The search covers 13 crystals of three elements. The goal is a mean nearest-neighbour distance of 1.4287 Å, within 0.0400 Å. Each candidate is calculated in turn with PBE in GPAW 26.7.0.

The candidates and their known mean atomic mass are as follows:

<table>
<tr><th>candidate</th><th>mean atomic mass (u)</th></tr>
<tr><td>NaCuSe (P4/nmm)</td><td>55</td></tr>
<tr><td>Si3C3N8 (R3)</td><td>17</td></tr>
<tr><td>NaFeN (P6_3mc)</td><td>31</td></tr>
<tr><td>VMnAs2 (P-3m1)</td><td>64</td></tr>
<tr><td>Cd2TeSe (P-6m2)</td><td>108</td></tr>
<tr><td>Pb3TeSe2 (C2/c)</td><td>151</td></tr>
<tr><td>Mn3NiN (P-4m2)</td><td>48</td></tr>
<tr><td>AlCu2Ru (Heusler)</td><td>64</td></tr>
<tr><td>LuTaS2 (P-6m2)</td><td>105</td></tr>
<tr><td>W2SiN (P4/mmm)</td><td>102</td></tr>
<tr><td>Sr3SnSe (P3m1)</td><td>92</td></tr>
<tr><td>SrPd2As2 (P4/nmm)</td><td>90</td></tr>
<tr><td>MoSn3S8 (R-3m)</td><td>59</td></tr>
</table>

For crystals of three elements, earlier results link mean atomic mass and mean nearest-neighbour distance. A higher mean atomic mass usually comes with a larger mean nearest-neighbour distance. The next candidate is chosen on this basis.

1. The first calculation, for NaFeN, gives 2.0711 Å.
2. The result is above the target, so a crystal with a lower mean atomic mass comes next. This is Si3C3N8, with 17 u. Its result is 1.4487 Å.

This is the crystal sought. The search took two runs.